## Which of the crystals that contain selenium has the wanted band gap

Our search covers 10 crystals that contain selenium. The target is a band gap of 0.320 eV with a tolerance of 0.030 eV. Each step is one calculation with BLYP in Quantum ESPRESSO. The crystal structures were relaxed beforehand with r2SCAN, a different method from the one used for these values.

Each candidate comes with a known mean atomic mass, as listed here.

| candidate | mean atomic mass (u) |
|---|---|
| Cd2SeS (Cm) | 84.0 |
| Zn2SeS (Cm) | 60.4 |
| CuBiSeO (P4/nmm) | 91.9 |
| Zn4TeSeS2 (Cm) | 66.5 |
| PdTeSe (P3m1) | 104.3 |
| Cd4Te3Se (Amm2) | 113.9 |
| Cd2SeS (P3m1) | 84.0 |
| Cd4SeS3 (Amm2) | 78.1 |
| Zn5TeSeS3 (Imm2) | 63.0 |
| CdPbSe2 (P3m1) | 119.4 |

Among crystals that contain selenium, a higher mean atomic mass has mostly gone with a smaller band gap in earlier results. This helps us decide which candidate to try. We start the search with Cd2SeS (P3m1) and obtain 0.651 eV. The value is above the target. We therefore choose PdTeSe, which has a higher mean atomic mass of 104.3 u, and obtain 0.000 eV. The last two results define a straight line. It reaches the target at a mean atomic mass of roughly 94.3 u, so we take CuBiSeO, with 91.9 u. The result is 0.316 eV. This is within the tolerance of the target, so this crystal is the one we were looking for.